Finding the volume per atom that gives Mg (fcc) a chosen pressure

We want to find the volume per atom at which Mg (fcc) has a pressure of 5.4 GPa, give or take 0.3 GPa. The runs use r2SCAN in the unnamed plane-wave code. For this question the available settings are 19.987, 20.291, 20.895, 21.654, 21.804, 22.607 and 22.712 Å³. Intermediate values cannot be run.

Our starting point is 21.654 Å³, which gives 2.1 GPa. The result so far is too low, and a smaller volume means a higher pressure. On that basis the search continues with 19.987 Å³, which returns 6.4 GPa. The last two points, joined by a straight line, suggest about 20.37 Å³. We take the nearest available setting, 20.291 Å³, which gives 5.4 GPa. This is within the tolerance, so the search ends here.